We look for a crystal with an effective hole mass of 0.519 mₑ within 0.030 mₑ among 10 crystals that contain tin. Each candidate gets its own PBE+D3(BJ) calculation in GPAW 26.7.0. For each candidate, the table gives the band gap known from earlier calculations.

| candidate | structure | band gap (eV) |
|---|---|---|
| ZrSnN2Cl2 | C2/m | 1.31 |
| SnO | Pmn2_1 | 1.26 |
| ZrSn2Se2S4 | P3m1 | 0.51 |
| MgSn3O4 | Pmm2 | 0.42 |
| Hf2SnSe4S2 | Cm | 0.33 |
| Hf2Sn2SeS7 | P3m1 | 0.51 |
| Hf2SnS6 | P-3m1 | 0.90 |
| ZnSnO2 | Cm | 1.20 |
| HfSn4S10 | P-3m1 | 1.06 |
| HfPt2SnS8 | C2/m | 0.54 |

Earlier results for crystals that contain tin show that those with a larger band gap mostly have a larger effective hole mass. We use this to guide the choice.

We start with ZrSnN2Cl2, which gives 1.615 mₑ. That is too high, so we take a crystal with a smaller band gap: Hf2SnSe4S2, with 0.33 eV. It gives 0.502 mₑ. With this the target 0.519 mₑ is reached, and this crystal is our answer. The search uses two runs.